## Finding the strain along [0001] under uniaxial stress that gives Li3NbFe3O8 (R-3m) a chosen transverse strain

The question is which strain along [0001] under uniaxial stress brings the transverse strain of Li3NbFe3O8 (R-3m) to -0.176 %, within 0.020 %. Runs with PET-OMat-S in UPET 0.3.1 are used to find it. Each calculation must use one of the settings -1.5, -0.75, +0.75 and +1.5 %. Settings outside this list are not available.

The search begins at -1.5 %, which gives 0.187 %. It is known that a crystal that is stretched in one direction usually shrinks across it. With the current value too high, this fixes the side on which the next setting lies. The run at +0.75 % gave -0.087 %.

A linear estimate puts the target at roughly +1.48 %. The nearest setting, +1.5 %, gives -0.172 %. The result meets the target of -0.176 % within the tolerance. No further run is needed, and the search ends after three runs.